Among 10 single layers, one with an electron affinity of 3.365 eV, within 0.080 eV, was sought. The electron affinity was calculated for one candidate at a time with VASP at the HSEsol level. All structures had been relaxed previously, using PBEsol.

For each candidate, the band gap was determined in earlier calculations. These values are listed in the following table.

```
candidate,band gap (eV)
GeSnPI,1.44
W3MoSe8,2.09
BAs,1.16
GeSnSe2S2,1.05
W3Te2S4,2.08
W3MoS8,2.38
W3MoTe8,1.64
Zr3SnS8,0.77
BiSbSe3,1.06
Sc2PbTe4,1.32
```

For single layers, it was found earlier that the electron affinity is mostly smaller where the band gap is larger. This trend is used in selecting candidates.

A first calculation for W3MoTe8 gave 3.481 eV. The value exceeds the target. Accordingly, W3Te2S4, whose band gap is larger at 2.08 eV, was calculated next and yielded 3.390 eV. This crystal meets the tolerance and is recorded as the result of the search, which required two runs.